We require a crystal, from 13 crystals of space group P-6m2 that contain fluorine, whose maximum zone-centre phonon frequency without LO shift is 220.55 cm⁻¹ (tolerance 20.00 cm⁻¹). Each candidate is calculated in turn with UPET 0.3.1 at the PET-MAD-S 1.6 level.

Values of mean nearest-neighbour distance from earlier calculations are available for all candidates and are given here.

```
candidate,mean nearest-neighbour distance (Å)
HfGaP2F,2.32
La2BrNF2,2.54
Hg2AsF,2.61
SnPF,2.59
Sc2Cl3F3,2.30
ScHfN2F,2.07
Ba2Hf2P3F3,2.55
ZnCdPF,2.36
Rb4PF,3.31
Mg2MoC2F,2.01
HfGaN2F,1.96
ScZn2Te3F,2.68
CdCuPF,2.26
```

For crystals of space group P-6m2 that contain fluorine, previous results indicate that the maximum zone-centre phonon frequency without LO shift is mostly lower where the mean nearest-neighbour distance is larger. The choice of the next candidate follows this trend.

Sc2Cl3F3 was calculated first and gives 418.14 cm⁻¹. The value exceeds the target. We therefore moved to Hg2AsF, whose mean nearest-neighbour distance is larger at 2.61 Å, and obtained 216.10 cm⁻¹. This crystal meets the requirement, and no further candidates need checking.